For Ir (fcc), the pressure giving a Fermi velocity of 8.56 ×10⁵ m/s within 0.03 ×10⁵ m/s is located with r2SCAN calculations in VASP 6.6.1. Calculations can be carried out only at 0, 5, 10 and 20 GPa.

The calculation at 0 GPa yields 8.04 ×10⁵ m/s. A result below the target was obtained at the very first setting, which lay at one end of the range. Only one direction was therefore left open, and 10 GPa was run next, giving 8.32 ×10⁵ m/s. A straight line through the last two runs reaches the target at about 18.6 GPa. The nearest available setting is 20 GPa, which gives 8.58 ×10⁵ m/s. This result lies within the tolerance of the target value, so no further runs were made.